For CuI (zinc blende), the question was at which pressure its band gap would equal 2.2 eV, to within 0.1 eV. Runs with PBE+D3 in SIESTA were made to answer it. Only the settings 0, 2, 4 and 8 GPa were available for the runs.

The first value obtained, at 0 GPa, was 1.6 eV. At the outermost setting the value was too low. This left the settings on one side only, and of these 4 GPa was taken next. It gave 1.9 eV.

Drawing a straight line through the last two results placed the target near 8.0 GPa. The closest setting available was 8 GPa, and it gave 2.1 eV. The search was therefore finished, having reached 2.2 eV within the tolerance.